The task is to find the strain along [001] under uniaxial stress at which TaC (rock salt) has a volume per atom of 10.98 Å³, give or take 0.02 Å³. We use PBEsol in VASP and try one setting after another. Only -1.5, 0, +1.5 and +3 % are available as settings for the runs, and any answer must be chosen from among them.

Our first calculation, at -1.5 %, yields 10.84 Å³. With a value that is too low, we can use what physics tells us to pick the next setting. In this case stretching a crystal usually gives it more volume, which points toward +1.5 %, and that setting gives 11.09 Å³.

From a linear estimate based on the latest two runs, the target should be reached at about +0.2 %. We choose 0 % as the nearest setting and obtain 10.97 Å³. This is close enough to 10.98 Å³ to count as a match, so no further runs are needed. In total we made three runs.